# Finding a crystal with a set net spin moment per atom among films that contain manganese

Among 13 films that contain manganese, one with a net spin moment per atom of 2.1 μB is sought. The tolerance is 0.1 μB. Candidates are calculated one after another with PBEsol in VASP.

For each candidate, the density of states near the Fermi level is already known from previous calculations. The table collects these values.

\begin{tabular}{lrrr}
\hline
candidate & crystal structure & film & DOS within 0.2 eV of the Fermi level (states/eV per atom) \\
\hline
Ti3Mn3Rh3Ge2Sn(110) & – & 13 Å, Sn at the surface & 0.56 \\
MnFePdSi(110) & F-43m & 8.2 Å & 0.72 \\
MnGa(110) & P4/mmm & 7.6 Å & 0.79 \\
Mn2Ga5(100) & P4/mbm & 13.0 Å & 0.45 \\
MnCoSi(001) & Pnma & 13.6 Å & 0.84 \\
Sr3MnN3(0001) & P6\_3/m & 10.4 Å & 0.43 \\
MnFeNiPd(110) & Pmm2 & 6.4 Å & 0.88 \\
Mn2CrMoAs4(010) & – & 12 Å, Mo at the surface & 0.78 \\
Mn3AuPd2(010) & Cmmm & 18.1 Å & 0.67 \\
Mn2AsP(010) & Pmc2\_1 & 17.7 Å & 0.60 \\
MnFe2Co3Ni(100) & – & 10 Å, Mn at the surface & 1.19 \\
MnFe2(001) & Fmmm & 11.9 Å & 1.26 \\
Na2MnN2(11-20) & P-3m1 & 8.9 Å & 0.24 \\
\hline
\end{tabular}

Within films that contain manganese, the net spin moment per atom is mostly larger where the density of states near the Fermi level is higher. This rule from earlier results directs the search.

The first run is for MnFeNiPd(110). It gives 1.9 μB. Too low a value calls for a higher density of states near the Fermi level. The next candidate is MnFe2Co3Ni(100), at 1.19 states/eV per atom. The result is 2.1 μB. This value is close enough to the target. No further crystal is checked.